For HfTi3Si3Ge (Pm), the share of Ti replaced by Zr was sought at which the lattice parameter a equalled 5.28 Å to within 0.01 Å. All runs used PET-OMAD-S in UPET. Only the settings 0, 33.3, 66.7 and 100 % were available for runs.

Run one was done at 66.7 % and gave 5.21 Å. Too low. A further run at 33.3 % was made to establish the direction and returned 5.14 Å. Reversing direction after the wrong step, a run at 100 % yielded 5.28 Å. The result met the target of 5.28 Å within the tolerance, so no further runs were made.